At which pressure does GaAlN2 (P-4m2) have a band gap of 3.18 eV, within 0.01 eV? We answer this question with LDA calculations in CP2K. The calculations are possible at 0, 4, 8, 12 and 16 GPa and at no other setting.

At 0 GPa, our first run yields 3.03 eV. I start at one end of the range, and the result falls short. This leaves settings on one side only. With 4 GPa, the value becomes 3.18 eV. The search stops here, with two runs in total, because this value matches 3.18 eV closely enough.